We seek, among 8 crystals that contain lithium, one whose shear modulus is 22.94 GPa within 0.90 GPa, calculating the shear modulus of one candidate at a time with PBE+D4 in CP2K. Earlier calculations give the following values of mean nearest-neighbour distance for the candidates.

```
candidate                   mean nearest-neighbour distance (Å)
Li2O (antifluorite)                                       1.990
BaLiCl3 (cubic perovskite)                                2.627
Li2CdSiSe4 (I-4)                                          2.401
BaLiH3 (cubic perovskite)                                 2.144
Li4SeS (R-3m)                                             2.486
Li2Se (antifluorite)                                      2.572
Li2Te (antifluorite)                                      2.783
Li2S (antifluorite)                                       2.441
```

Among crystals that contain lithium, a larger mean nearest-neighbour distance has mostly gone with a lower shear modulus in earlier results. The choice of candidate follows this trend.

For Li4SeS, the first candidate, the shear modulus is 30.47 GPa.

The result exceeds the target. Next: Li2Se, whose mean nearest-neighbour distance is larger (2.572 Å). Result: 28.26 GPa.

Linear estimate from the last two results: mean nearest-neighbour distance about 2.779 Å. Closest remaining candidate: Li2Te, at 2.783 Å. Result: 19.55 GPa.

Estimate (straight line, last two results): mean nearest-neighbour distance of 2.701 Å. Remaining candidate closest to it: BaLiCl3, 2.627 Å. Result: 22.32 GPa.

The target is 22.94 GPa, and this crystal meets it. Total: four runs.